Our candidates are 12 crystals that contain vanadium. The goal is a formation energy of -0.40 eV/atom, within 0.09 eV/atom. Each calculation uses PBEsol in VASP and covers one crystal.

Earlier calculations give the mean nearest-neighbour distance of each candidate. Here they are.

| candidate | mean nearest-neighbour distance (Å) |
|---|---|
| HfTaVN3 (P-6) | 2.09 |
| V2GaInO8 (P2) | 1.82 |
| V2Al3As3 (R32) | 2.54 |
| TiVWC2 (R3m) | 2.08 |
| Sc2V2NiAu (P4/mmm) | 2.70 |
| V3Pd (Pm-3n) | 2.45 |
| V2O5 (Pbam) | 1.70 |
| V6As5P (P-62m) | 2.42 |
| V4GaO8 (F-43m) | 1.88 |
| V2Ni5Pd5 (Pmmm) | 2.54 |
| LaEuVPO8 (I-4m2) | 1.76 |
| ZrTi2VSi4 (Cmmm) | 2.57 |

Earlier results give us a rule of thumb for crystals that contain vanadium. When the mean nearest-neighbour distance is larger, the formation energy is mostly higher too. This guides which candidate we try.

1. We begin with LaEuVPO8 and get -2.96 eV/atom.
2. We are below the target. So we look for a larger mean nearest-neighbour distance. Sc2V2NiAu, at 2.70 Å, gives -0.15 eV/atom.
3. Draw a straight line through the last two results. It reaches the target near a mean nearest-neighbour distance of 2.62 Å. The closest remaining candidate is ZrTi2VSi4 (2.57 Å), and it gives -0.55 eV/atom.

So far the results point to a window. The wanted crystal should have its mean nearest-neighbour distance between 2.57 Å and 2.70 Å. That follows from the data and from the rule we searched by. But no untried candidate sits in that window, so the search closes empty. Closest so far: ZrTi2VSi4, with -0.55 eV/atom.